The aim was to identify, among 12 crystals of three elements, a crystal whose elastic constant C11 is 510.39 GPa to within 20.00 GPa, with each candidate calculated in turn by PET-OMat-S in UPET. The mean nearest-neighbour distance of each candidate is known from earlier calculations and is listed in the following table.

<table>
<tr><th>candidate</th><th>mean nearest-neighbour distance (Å)</th></tr>
<tr><td>CsLiCl2 (P4/nmm)</td><td>2.709</td></tr>
<tr><td>Al3Cu2Ir (P4/mmm)</td><td>2.590</td></tr>
<tr><td>Sm2CuS4 (I4/mmm)</td><td>2.515</td></tr>
<tr><td>KNa2As (Heusler)</td><td>3.225</td></tr>
<tr><td>Li2InAg (F-43m)</td><td>2.855</td></tr>
<tr><td>TaWC2 (P4/mmm)</td><td>2.210</td></tr>
<tr><td>NiIrSi4 (P4/mmm)</td><td>2.385</td></tr>
<tr><td>AlIn7P8 (P-42m)</td><td>2.519</td></tr>
<tr><td>Zr5CN4 (R-3m)</td><td>2.299</td></tr>
<tr><td>NiPdSi4 (R-3m)</td><td>2.385</td></tr>
<tr><td>CdPb2Te3 (P-3m1)</td><td>3.179</td></tr>
<tr><td>TaMoN2 (P-3m1)</td><td>2.206</td></tr>
</table>

Since earlier results for crystals of three elements show that a larger mean nearest-neighbour distance mostly goes with a lower elastic constant C11, the candidates are chosen with this in mind. We began with Al3Cu2Ir, whose elastic constant C11 comes out as 151.64 GPa. Being too low, this led us to a candidate with a smaller mean nearest-neighbour distance, namely TaMoN2 (2.206 Å), for which the calculation gives 523.46 GPa. The search therefore ends with this crystal, which is the one that was sought.